We search 10 crystals of space group Pmm2 for a band gap of 1.626 eV, within 0.070 eV, calculating one candidate after another with PBE as implemented in VASP. The table below summarizes what earlier calculations give for the formation energy of each candidate.

| candidate | formation energy (eV/atom) |
|---|---|
| ZnBe2CdTeSe3 | -0.5732 |
| Mg2Zn2TeS3 | -0.9503 |
| V3Cr3Ga2 | -0.1232 |
| TiV2WN4 | -1.0980 |
| LiAgSiO3 | -1.8373 |
| La2Pt2SiGe | -1.1300 |
| Ba2TaBiO6 | -2.4694 |
| Co7W | 0.0616 |
| TiSi3O8 | -2.6510 |
| CoPdSiGe | -0.2835 |

Earlier results for crystals of space group Pmm2 show that those with a higher formation energy mostly have a smaller band gap, which helps guide the choice here. The search opens with ZnBe2CdTeSe3, and its band gap is 0.965 eV. Since the result is below the target, the next candidate should have a lower formation energy. We pick TiV2WN4 (-1.0980 eV/atom), which gives 0.000 eV. Against the rule of thumb, the result for TiV2WN4 moved away from the target, so the formation energy is clearly not all that counts. The search continues. With the result below the target, we try TiSi3O8, whose formation energy of -2.6510 eV/atom is lower. Its result is 1.667 eV. This crystal fits the target of 1.626 eV, which ends the search.